The study seeks the biaxial strain in the (0001) plane at which BiFeO3 (R3c) has a volume per atom of 12.85 Å³, within 0.01 Å³. We run SevenNet-l3i5 in SevenNet 0.13.0 to find it. Runs are available at -0.5, 0, +0.5 and +1 % and at no other setting.

The search begins at +0.5 %, which gives 13.02 Å³.

It is known that stretching a crystal usually gives it more volume. As the present result is too high, the search continues with −0.5 % and finds 12.85 Å³. This is within the tolerance, so the search ends.